The question is this. At what pressure does the volume per atom of Sr2RhO4 (I4/mmm) reach 12.83 Å³, within 0.08 Å³? We answer it with PBEsol calculations in VASP. Calculations can be run at 0, 5, 10 and 15 GPa, and at no other setting.

The first run is at 5 GPa. It gives 13.01 Å³.

So far the value is too high. Since pressure lowers the volume per atom, the search moves to 10 GPa. The result is 12.63 Å³.

The target of 12.83 Å³ lies between the results for 5 GPa and 10 GPa. These are neighbouring settings. Neither result is within the tolerance. The closest is 5 GPa, at 13.01 Å³. A straight line between the two reaches the target at about 7.4 GPa.